### A maximum zone-centre phonon frequency without LO shift target and a screen of crystals of space group R-3m

Among 8 crystals of space group R-3m, which one reaches a maximum zone-centre phonon frequency without LO shift of 568.07 cm⁻¹, within 20.00 cm⁻¹? Candidates are calculated one by one with AM05 in SIESTA 5.4.2.

Here is the bulk modulus for each candidate, taken from earlier calculations:

| candidate | bulk modulus (GPa) |
|---|---|
| MgSn2Bi2 | 43.1 |
| Zr2BC | 200.0 |
| Cu3AgO2 | 93.1 |
| SrLa | 21.7 |
| AgAu3O2 | 87.0 |
| MgSn2As2 | 52.2 |
| YAlN2 | 195.1 |
| Cd2NF | 97.2 |

For crystals of space group R-3m, earlier results suggest that a higher bulk modulus usually comes with a higher maximum zone-centre phonon frequency without LO shift, so the choice follows that trend.

Starting with Cu3AgO2, the result is 608.47 cm⁻¹. To bring the value down, AgAu3O2 is next, as its bulk modulus is lower (87.0 GPa). The result is 570.15 cm⁻¹. With that, the search is over, since this crystal meets the target within tolerance.